### Screening crystals that contain nitrogen for a specified effective hole mass

Sought: one of 14 crystals that contain nitrogen with an effective hole mass of 0.672 mₑ, within 0.040 mₑ. Candidates are calculated one at a time with PBE in VASP 6.6.1. For each candidate, the minimum direct gap from earlier calculations is:

| candidate | structure | minimum direct gap (eV) |
|---|---|---|
| Sc2Ga3BN6 | Cm | 2.1 |
| ScN | P6_3/mmc | 1.2 |
| Hf3Si3N8 | R-3m | 1.9 |
| YAlGa2N4 | I-4m2 | 0.4 |
| YInN2 | P4/nmm | 0.8 |
| Sr2InSbN4 | C2/m | 0.6 |
| Y3In2N5 | R-3m | 1.7 |
| ScAlGa2N4 | P3m1 | 2.4 |
| Li6I3N | I4/m | 2.6 |
| Mg4TiN4 | P-43m | 2.6 |
| Ga4InN5 | R3m | 0.5 |
| YSc2AlN4 | I-4m2 | 0.5 |
| YGa2B3N6 | P3m1 | 1.2 |
| YSc2Ga2N5 | R-3m | 1.6 |

Earlier results for crystals that contain nitrogen show that a larger minimum direct gap mostly goes with a larger effective hole mass. This guides the choice of candidates. First candidate: YSc2AlN4. Its effective hole mass comes out as 0.346 mₑ. The value lies below the target, so ScN is chosen for its larger minimum direct gap, 1.2 eV. It yields 0.342 mₑ. Contrary to the rule of thumb, the result for ScN moved away from the target, which shows that minimum direct gap is not all that counts. To raise the value, the next candidate is Hf3Si3N8, with a larger minimum direct gap of 1.9 eV. It gives 0.665 mₑ. This meets the target within the tolerance, so the search ends here with this crystal.